Which of 14 crystals that contain iron has a density of 9.05 g/cm³, within 0.30 g/cm³? Calculations with PBE in VASP, one candidate at a time, can find out.

The mean atomic mass of every candidate is already known and is listed below.

| candidate | structure | mean atomic mass (u) |
|---|---|---|
| CsSc3Fe | Pm-3m | 65 |
| FeO2 | P6/mmm | 29 |
| Fe2Co3 | P6_3/mmc | 58 |
| FePt | WC type | 125 |
| FeSi2 | P4/mmm | 37 |
| FePt | zinc blende | 125 |
| FeGe | CsCl type | 64 |
| Fe5Co3 | Im-3m | 57 |
| Cd3Fe | Cu3Au type | 98 |
| Fe2C3 | P-3m1 | 30 |
| FeSi3 | ReO3 type | 35 |
| FeNi2 | fluorite | 58 |
| Fe4Ni4H | P4/mmm | 51 |
| FeNi2 | rutile | 58 |

Earlier results for crystals that contain iron show that those with a higher mean atomic mass mostly have a higher density as well, which helps guide the choice. First up is Fe2C3, with a result of 6.20 g/cm³. Since the value is below the target, Fe2Co3 follows, its mean atomic mass of 58 u being higher. It returns 8.86 g/cm³. This is the crystal the search was looking for, found after two runs.